The question is at which pressure the volume per atom of LiV4BiO12 (P-1) reaches 11.54 Å³, within 0.05 Å³. I answer it with r2SCAN calculations in VASP. The set of settings I can compute is fixed to 0, 2.5, 5, 7.5 and 10 GPa, and no other setting can be checked.

Run 1 is at 7.5 GPa. It gives 11.02 Å³.

The last run left the value too low. Given that pressure lowers the volume per atom, the next setting should be 2.5 GPa. With it I get 11.53 Å³.

That meets the target of 11.54 Å³ within the tolerance, and the search ends after two runs.